GaN (wurtzite): electronic permittivity against biaxial strain in the (0001) plane

Aim: find the biaxial strain in the (0001) plane at which GaN (wurtzite) has an electronic permittivity of 5.807, within 0.008. Method: PBEsol, run in VASP 6.6.1. The available settings are -1, -0.5, 0, +0.5 and +1 %, and no others.

The search begins at 0 %, which gives 5.846. That is too high, and one run does not show which way to go. A second run at −0.5 % gives 5.810. The result is within the tolerance. The search is complete after two runs.